Calculations with PET-OMat-S, run in UPET 0.3.1, were set up to find the biaxial strain in the (001) plane at which the in-plane stress of GaAs (zinc blende) reached 1.3 GPa, give or take 0.2 GPa. Only a fixed set of settings was available for the simulations: -1.5, -0.75, +0.75 and +1.5 %.

Starting at +0.75 %, the calculation returned 0.7 GPa. With the current value too low, the search drew on a basic fact: more stretching needs more tensile stress. Following it, the next run was made at +1.5 % and gave 1.4 GPa. The value was within the tolerance of the target, which ended the search after two runs.